Which biaxial strain in the (001) plane gives AlGa2Sb3 (I-4m2) a maximum zone-centre phonon frequency without LO shift of 347.4 cm⁻¹? A result within 0.8 cm⁻¹ counts as a hit. Runs are made with PBEsol in SIESTA 5.4.2. The runs are limited to -3, -2, -1 and 0 %.

The first run is at 0 %. It gives 331.1 cm⁻¹. The first run sits at one end of the available settings. Its value is too low. Settings on one side remain to be tried. Next comes -2 %, with a result of 342.1 cm⁻¹. The last two runs give a linear estimate of about -3.0 %. The nearest available setting is -3 %. There we get 347.7 cm⁻¹. This result matches 347.4 cm⁻¹ within the tolerance. So the search is complete.